We searched for the biaxial strain in the (10-10) plane at which the volume per atom of Ba2TaBiO6 (R-3) equals 16.160 Å³ to within 0.030 Å³. All runs used PET-OMat-S as implemented in UPET 0.3.1. Only the settings -2, -1, 0, +1 and +2 % can be computed.

The starting point was -2 %, which gave 15.885 Å³.

So far the result is too low. It is known that stretching a crystal usually gives it more volume. The search therefore moves to 0 %. There the value is 16.235 Å³.

Because the target lies between the results for -2 % and 0 %, we chose -1 % in between. This run gave 16.070 Å³.

No available setting meets the tolerance. The results for -1 % and 0 %, two adjacent settings, lie on either side of 16.160 Å³. The better of these is 0 %, giving 16.235 Å³. Interpolating linearly between them, the target would be reached at about -0.5 %.